At which pressure does the lattice parameter a of PtTe2 (CdI2 type) reach 4.036 Å, within 0.002 Å? Calculations with r2SCAN+rVV10 in VASP 6.6.1 answer this. We can compute the crystal only at 0, 1.5, 3 and 4.5 GPa.

Starting at 0 GPa, we get 4.047 Å.

So far the result is too high, and physics points the way: pressure usually shortens the lattice parameters. The search therefore tries 3 GPa and obtains 4.025 Å.

Fitting a straight line to the last two runs, we expect the target at about 1.5 GPa. The run at 1.5 GPa, the nearest setting, returns 4.037 Å.

The value falls inside the tolerance around the target, which ends the search after three runs.